Which of 10 crystals of space group R3m has an elastic constant C12 of 62 GPa, to within 1 GPa? The elastic constant C12 is calculated for one candidate after another with PET-OMat-S+D3(BJ) in UPET. Each candidate's volume per atom, taken from earlier calculations, appears in the following table.

| candidate | volume per atom (Å³) |
|---|---|
| Mo2TeSeS2 | 19.4 |
| GaAlP2 | 20.2 |
| MgZnCd3Te5 | 33.0 |
| Ga4InSbAs4 | 25.2 |
| Mg2PI | 28.9 |
| Al5BiSb4 | 29.7 |
| ZnCdBrN | 16.6 |
| Al5As2P3 | 21.2 |
| InBiS3 | 23.7 |
| GeSnAs2 | 29.5 |

Guiding the choice is a rule from earlier results for crystals of space group R3m: as volume per atom rises, elastic constant C12 mostly falls. The first candidate is InBiS3, with an elastic constant C12 of 48 GPa. Too low. Next is ZnCdBrN, whose volume per atom of 16.6 Å³ is smaller, with a result of 62 GPa. The search is complete after two runs, since this crystal meets the target.